Among 13 crystals of space group P4_2/n that contain boron, one with a formation energy of -0.422 eV/atom, within 0.003 eV/atom, is sought. Candidates are calculated one at a time with PBE in VASP. From earlier calculations, the volume per atom of every candidate is already known.

| candidate | volume per atom (Å³) |
|---|---|
| NdCo4B4 | 10.5 |
| SmNi4B4 | 10.7 |
| LaFe4B4 | 10.7 |
| TbFe4B4 | 10.2 |
| LaNi4B4 | 11.0 |
| PrFe4B4 | 10.6 |
| SmCo4B4 | 10.4 |
| PrCo4B4 | 10.6 |
| TbNi4B4 | 10.5 |
| NdFe4B4 | 10.5 |
| TmMn4B4 | 10.6 |
| YFe4B4 | 10.2 |
| DyFe4B4 | 10.2 |

Among crystals of space group P4_2/n that contain boron, a larger volume per atom mostly goes with a higher formation energy, according to earlier results. The choice of candidate follows this.

DyFe4B4 comes first. Its formation energy is -0.489 eV/atom. Too low, so the search moves to a larger volume per atom. PrFe4B4, at 10.6 Å³, gives -0.421 eV/atom. This crystal is the one that was looked for, so the search ends here.